**Search over biaxial strain in the (001) plane for a chosen volume per atom of AlNiF5 (Immm)**

At which biaxial strain in the (001) plane does the volume per atom of AlNiF5 (Immm) come to 11.39 Å³, within 0.03 Å³? This was answered with CHGNet 0.3.0 calculations in the chgnet package. Runs were possible only at -1.6, -0.8, 0, +0.8 and +1.6 %.

The first run, at 0 %, gave 11.72 Å³.

The value so far was too high. Since stretching a crystal usually gives it more volume, the next run used −0.8 %, which gave 11.55 Å³.

A linear estimate from the last two runs put the target near −1.55 %. The run at −1.6 %, the closest setting available, gave 11.38 Å³.

The tolerance was met at this point, and the search for 11.39 Å³ was complete.